Calculations at the PBE level in GPAW 26.7.0 were used to locate the pressure at which Si5Ge3 (Cmm2) attains a maximum zone-centre phonon frequency without LO shift of 499.9 cm⁻¹, to within 2.0 cm⁻¹. Runs can be carried out only at 0, 2, 4 and 6 GPa, with no intermediate settings.

We began at 0 GPa, which yields 472.6 cm⁻¹.

With the first run placed at one end of the range of settings and its result too low, all remaining candidates lie on a single side. Among them, 4 GPa comes next, and it gives 499.0 cm⁻¹.

The result lies close enough to 499.9 cm⁻¹ to fall within the tolerance, and no further runs are needed.